Matching a target maximum zone-centre phonon frequency without LO shift within crystals that contain mercury

This section searches 14 crystals that contain mercury for a maximum zone-centre phonon frequency without LO shift of 161 cm⁻¹, with a tolerance of 10 cm⁻¹. The maximum zone-centre phonon frequency without LO shift is calculated for each candidate in turn, with PET-MAD-S 1.6 in UPET.

Earlier calculations provide the mean nearest-neighbour distance for all candidates, shown in the table.

```
candidate,structure,mean nearest-neighbour distance (Å)
Zn3Hg3Se2S4,P3m1,2.438
HgPb2Te2S,P3m1,2.862
CdHg2Te2S,P3m1,2.706
SrHgTe2,R-3m,3.169
Hg3Se2S,P-3m1,2.833
Lu6AuHg,Pm-3,2.975
MgHgS2,P4/mmm,2.691
LiHg2Bi,Heusler,3.185
Hg5SeS4,R3m,2.581
Cu2HgSiS4,I-4,2.245
Zn2Hg2SeS3,P3m1,2.442
Mg3Hg3Te4Se2,P3m1,2.732
SrHgN,P4_2/mmc,2.357
Mg2Cd4HgSe7,R3m,2.622
```

The choice is guided by a trend seen in earlier results for crystals that contain mercury: those with a larger mean nearest-neighbour distance mostly show a lower maximum zone-centre phonon frequency without LO shift. The search starts with SrHgTe2, whose maximum zone-centre phonon frequency without LO shift comes out as 126 cm⁻¹. The value falls short of the target. Next is Lu6AuHg, which has a smaller mean nearest-neighbour distance (2.975 Å), and it gives 168 cm⁻¹. This is the crystal the search was looking for, found after two runs.